Which of 10 crystals that contain boron has a minimum direct gap of 0.7 eV within 0.1 eV? The minimum direct gap is calculated with HSE06 in VASP 6.6.1, one candidate at a time. The calculations use structures previously relaxed with PBEsol. The mean atomic mass of each candidate is already known:

```
candidate         mean atomic mass (u)
AlGa2BAs4 (P3m1)                    60
B3Sb2As (I-4m2)                     58
AlBPN (P3m1)                        21
AlIn2BN4 (Pm)                       40
YScBN3 (Imm2)                       31
InBPN (P3m1)                        43
GaBPN (P3m1)                        31
Ga2BP3 (P3m1)                       41
BN (zinc blende)                    12
ScBN2 (P3m1)                        21
```

The choice uses the trend found earlier for crystals that contain boron: a higher mean atomic mass mostly comes with a smaller minimum direct gap.

For the first candidate, BN, the minimum direct gap is 10.6 eV.

This is too high, so a crystal with a higher mean atomic mass follows: AlGa2BAs4 (60 u), which gives 0.6 eV.

It is thus the crystal sought, identified after two runs.